At which biaxial strain in its plane does the minimum direct gap of CaSn3O4 (single layer) reach 1.884 eV, within 0.007 eV? I ran PBE calculations in VASP 6.6.1 to find out. For this check, the available settings are 0, +1, +2 and +3 %, so the answer has to come from one of those.

At 0 % the result is 1.839 eV. First run: an extreme setting, and the value is too low. There is nothing further out in that direction, so the search moves the other way. +2 % gives 1.933 eV. The last two runs, joined by a straight line, hit the target at roughly +1.0 %. +1 % is the nearest setting I can use, and it gives 1.884 eV. That meets the target of 1.884 eV within the tolerance. The search is finished.